Finding the share of Si replaced by Pb that gives SiGe (zinc blende) a chosen lattice parameter a

Our task is to find the share of Si replaced by Pb for which the lattice parameter a of SiGe (zinc blende) comes to 5.8282 Å, allowing a deviation of 0.0400 Å. The calculations are done with PBE in CP2K 2026.2. Runs were not possible at arbitrary settings. We could use 0, 25, 50, 75 and 100 % and no others.

The first run, at 0 %, gives 5.6133 Å. We started at the edge of the range of settings. That result was too low, which left only the settings on one side as candidates. Of these, 50 % came next, with a result of 6.0071 Å. Assuming the result changes linearly through the last two runs, the target lies at about 27 %. Using the nearest possible setting, 25 %, we obtain 5.8005 Å. The value is within the tolerance, which completes the search after three runs.